This entry records a search among 13 crystals of two elements for a mean nearest-neighbour distance of 2.781 Å, within 0.060 Å. I run rVV10 in the unnamed code for one candidate at a time. The candidates and their mean atomic masses, which are already known:

| candidate | mean atomic mass (u) |
|---|---|
| WS2 (P6_3/mmc) | 82.7 |
| CS2 (R-3c) | 25.4 |
| MoS2 (P6_3mc) | 53.4 |
| MnGa4 (Im-3m) | 66.8 |
| CF4 (C2/c) | 17.6 |
| MoTe2 (P6_3/mmc) | 117.0 |
| TaS2 (R3m) | 81.7 |
| SnSe2 (CdI2 type) | 92.2 |
| PtS2 (P6_3mc) | 86.4 |
| CO2 (R-3c) | 14.7 |
| GeTe (Pnma) | 100.1 |
| W2N3 (P6_3/mmc) | 81.9 |
| Sn3Te4 (R-3m) | 123.8 |

In earlier results for crystals of two elements, the mean atomic mass and the mean nearest-neighbour distance mostly rise together, with a higher mean atomic mass usually meaning a larger mean nearest-neighbour distance. This guides my choice. The first run, on MoS2, gives 2.452 Å. That is too low, so I take a crystal with a higher mean atomic mass: MnGa4, with 66.8 u. It gives 2.441 Å. Against the rule of thumb, MnGa4 takes the value further from the target. So the mean atomic mass is not the only factor, and the search continues. To bring the value up I go to a higher mean atomic mass: PtS2 at 86.4 u gives 2.430 Å. The rule of thumb fails for PtS2: the result moved away from the target. Clearly the mean atomic mass is not all that matters. I keep searching. To bring the value up I go to a higher mean atomic mass: GeTe at 100.1 u gives 2.894 Å. Going by a straight line through the last two results, the target lies near a mean atomic mass of 96.8 u. The closest remaining candidate is SnSe2, at 92.2 u, which gives 2.785 Å. This crystal meets the target within the tolerance, and I stopped after five runs.